Using PBEsol in VASP, I search for the biaxial strain in the (11-20) plane at which the maximum zone-centre phonon frequency without LO shift of GaN (wurtzite) equals 665 cm⁻¹, within 5 cm⁻¹. For this question, I am limited to -1.5, 0, +1.5 and +3 %.

The first run, at 0 %, gives 677 cm⁻¹.

The value so far is too high, but I do not yet know which way to go. A second run at +1.5 % gives 654 cm⁻¹. I have to stop here without a setting that works. The target, 665 cm⁻¹, falls between the results for 0 % and +1.5 %, and these are adjacent settings. The nearer result belongs to +1.5 % (654 cm⁻¹). Linear interpolation gives about +0.8 % for the target.